**Crystals that contain nitrogen screened for a target basal-plane product of resistivity and mean free path**

Among 11 crystals that contain nitrogen, one with a basal-plane product of resistivity and mean free path of 10.08 ×10⁻¹⁶ Ω m² to within 0.50 ×10⁻¹⁶ Ω m² was sought. Candidates were calculated one at a time with r2SCAN in the unnamed code. For reference, the table below lists the volume per atom of all candidates, taken from earlier calculations.

| candidate | volume per atom (Å³) |
|---|---|
| NbGaN2 (P3m1) | 12.49 |
| Hf2TaC2N (P3m1) | 11.78 |
| Al3PN2 (P3m1) | 13.27 |
| Ti2Ta2CN (P3m1) | 13.16 |
| Ti3C2N (P-3m1) | 9.91 |
| Hf2CN (P-3m1) | 12.09 |
| TiNb2CN2 (P-6m2) | 10.72 |
| Hf2N (CdI2 type) | 15.50 |
| Zr3C2N (P-3m1) | 12.76 |
| Zr2TaC2N (P-3m1) | 12.03 |
| Hf3C2N (P-3m1) | 12.22 |

Among crystals that contain nitrogen, a larger volume per atom has mostly gone with a larger basal-plane product of resistivity and mean free path in earlier results, and the choice of candidates follows this trend.

The search opens with TiNb2CN2, whose basal-plane product of resistivity and mean free path comes out at 8.41 ×10⁻¹⁶ Ω m².

Below target. Next is Zr2TaC2N, chosen for its larger volume per atom (12.03 Å³), with the result 10.39 ×10⁻¹⁶ Ω m².

Because this result lies within the tolerance, this crystal is the one sought, identified after two runs.